Calculations with MACE-MPA-0, done in MACE, are used to find the biaxial strain in the (001) plane at which the volume per atom of Si3Sn (P-4m2) comes to 24.32 Å³, within a tolerance of 0.03 Å³. For reference, the available settings are -1.6, -0.8, 0, +0.8 and +1.6 %, and no others.

At 0 %, the first calculation yields 23.98 Å³.

The value so far is too low. Since stretching a crystal usually gives it more volume, the next run moves to +0.8 %, which gives 24.15 Å³.

A straight line through the last two runs reaches the target at about +1.60 %. The nearest available setting is +1.6 %, which gives 24.32 Å³.

With this, the target of 24.32 Å³ is reached within the tolerance, and no further runs are needed.